At which share of Zn replaced by Mg does the entropy at 298 K of LiZnAs (half-Heusler) come to 29.1 J/(K·mol of atoms), within 0.2 J/(K·mol of atoms)? Calculations with PBEsol in VASP give the answer. Keep in mind that runs exist for 0, 25, 50, 75 and 100 % only.

At 75 %, the first run gives 27.5 J/(K·mol of atoms). This value is too low. With only one run we cannot tell in which direction to move, so we try 25 % next and get 29.1 J/(K·mol of atoms). This is within the tolerance, so the search stops here.